Matching a required refractive index among crystals of three elements

The search covers 12 crystals of three elements for a refractive index of 1.86 ± 0.05. Each candidate is calculated separately with LDA in VASP.

The minimum direct gap of each candidate is known from earlier calculations and is listed below.

```
candidate     structure  minimum direct gap (eV)
Mg3ZnO4          P4/mmm                      3.8
Mg4ZnO5            Immm                      3.8
GaAgO2         P6_3/mmc                      2.1
CaTiO3             P4mm                      2.7
MgSnO3             P4mm                      1.5
Li2CN2           I4/mmm                      3.4
NaBiF4             R-3m                      4.4
AlInO3              R32                      3.0
HfPtSn     half-Heusler                      1.9
MgTiO3              R-3                      3.6
YAlO3               R-3                      4.7
Th2SeN2          I4/mmm                      1.7
```

Earlier results for crystals of three elements mostly pair a larger minimum direct gap with a lower refractive index. The next candidate is chosen on that basis.

First run: MgTiO3, giving 2.18. The result is above target. Next is NaBiF4, with a larger minimum direct gap of 4.4 eV, giving 1.68. The value is too low. Mg3ZnO4, whose minimum direct gap is smaller at 3.8 eV, gives 1.89. With this result inside the tolerance, this crystal is the answer. The search ends.